Finding the strain along [0001] under uniaxial stress that sets the volume per atom of NiPt (R-3m)

Goal: find the strain along [0001] under uniaxial stress that gives NiPt (R-3m) a volume per atom of 13.13 Å³, to within 0.01 Å³. Each run is an MEAM calculation in LAMMPS. We can only run the calculations at -1.2, 0, +1.2 and +2.4 %.

The first run, at +2.4 %, gives 13.33 Å³. So far the result is too high. We know that stretching a crystal usually gives it more volume. This points to 0 %, which gives 13.19 Å³. A straight line through the last two runs reaches the target near -1.0 %. The closest available setting is -1.2 %, which gives 13.13 Å³. This lies within the tolerance of the target. The search took three runs.

The runs appear below in the order in which they were done.

<table>
<tr><th>strain (%)</th><th>volume per atom (Å³)</th></tr>
<tr><td>2.4</td><td>13.33</td></tr>
<tr><td>0</td><td>13.19</td></tr>
<tr><td>-1.2</td><td>13.13</td></tr>
</table>